Choosing the share of Pb replaced by Sn that gives PbTe (rock salt) a wanted mean nearest-neighbour distance

We want the share of Pb replaced by Sn at which PbTe (rock salt) has a mean nearest-neighbour distance of 3.2208 Å, give or take 0.0040 Å. To find it we run PBEsol calculations with VASP 6.6.1. Keep in mind, though, that runs are possible at 0, 25, 50, 75 and 100 % and nowhere in between.

The first run is at 25 %, and it comes out at 3.2019 Å. That is too low, and from a single run we can't tell which way to move, so the second run goes at 50 %. It gives 3.1809 Å. A straight line through the last two runs reaches the target at about 3 %. The nearest setting we can use is 0 %, and it gives 3.2210 Å. That result is within the tolerance, and the search ends.